For CuAu2Sn3 (C2/m), the uniaxial stress is to be brought to 0.44 GPa, within 0.08 GPa, by choice of strain along [010] under uniaxial stress. Each run is a calculation with MACE-MPA-0 in MACE 0.3.16. Only the following settings are available for calculation: -2, -1, +1 and +2 %.

First run: -1 %, result -0.40 GPa. The current result is too low. It is known that more stretching needs more tensile stress. The search therefore moves to +1 %, which yields 0.41 GPa. The tolerance is met, so no further run is needed.